Searching crystals of four elements for a crystal with a given minimum direct gap

Target: a minimum direct gap of 1.280 eV, within 0.070 eV, among 11 crystals of four elements. Each candidate is calculated with HSE06@PBE in GPAW, one after the other. Before these calculations, all structures had been relaxed with rVV10.

The known mean atomic mass of the candidates is as follows.

\begin{tabular}{lr}
\hline
candidate & mean atomic mass (u) \\
\hline
SnPbTeSe (R3m) & 133 \\
Pt2Sn2Se5S3 (Pm) & 93 \\
NbPb2BiO6 (Pmm2) & 81 \\
Sr2NbBiO6 (Pmm2) & 57 \\
Pt4SeS3O4 (P3m1) & 85 \\
GeSnI2Br2 (P2/m) & 101 \\
Cd2AsPSe6 (R3) & 80 \\
MgZnSn2O4 (P4/nmm) & 49 \\
WMoTe2Se2 (P3m1) & 115 \\
Pb4Te2SeS (Pm) & 149 \\
ZnPbTeSe (R3m) & 120 \\
\hline
\end{tabular}

In crystals of four elements, the minimum direct gap is mostly smaller when the mean atomic mass is higher, as earlier results show. The search uses this trend to pick candidates. The search starts with SnPbTeSe, which gives 0.548 eV. The result is too low, so the next candidate has a lower mean atomic mass: GeSnI2Br2, with 101 u. It gives 2.350 eV. A straight line through the last two results puts the target at a mean atomic mass of about 120 u. Of the remaining candidates, ZnPbTeSe comes nearest, at 120 u, and gives 1.296 eV. This crystal meets the target of 1.280 eV, found after three runs.